At which pressure does the mean nearest-neighbour distance of TiTaGaO6 (P4_2nm) reach 1.9695 Å, within 0.0010 Å? Calculations with PBE in VASP can answer this. Runs were possible at a fixed set of settings only. These were 0, 2.5, 5 and 7.5 GPa.

The first run is at 0 GPa. It gives 1.9829 Å. The current value is too high. Here the physics helps, since pressure usually brings the atoms closer together. The next setting is therefore 2.5 GPa. It gives 1.9762 Å. A linear estimate puts the target at roughly 5.0 GPa. We try 5 GPa, the nearest setting, and get 1.9698 Å. This is close enough to the target of 1.9695 Å. The search stops after three runs.